We go through 9 crystals of space group P-3m1 one at a time, computing the maximum zone-centre phonon frequency without LO shift with PBEsol in the unnamed plane-wave code, until one lands within 10 cm⁻¹ of 264 cm⁻¹. Earlier calculations supply the volume per atom of the candidates. They appear in the following table.

```
candidate  volume per atom (Å³)
LaMg2Ge2                   24.5
Co2PdSi6                   13.5
Co2NiSi6                   12.6
Cu3Pt2                     14.8
Co2PtSi6                   13.6
KPrH2                      17.4
PdPtSn2                    19.9
InAg                       20.5
CdAg2Au                    17.4
```

For crystals of space group P-3m1, earlier results link a larger volume per atom to a lower maximum zone-centre phonon frequency without LO shift in most cases. That guides which candidate comes next.

We start with PdPtSn2 and get 212 cm⁻¹. We need a higher value and turn to CdAg2Au, with a smaller volume per atom of 17.4 Å³. It returns 166 cm⁻¹. CdAg2Au breaks the expected trend and moves the value away from the target. We note that the volume per atom is not everything and continue. Since the value is too low, we try Cu3Pt2, which has a smaller volume per atom (14.8 Å³). Result: 262 cm⁻¹. The result meets the target of 264 cm⁻¹, so this crystal is the answer.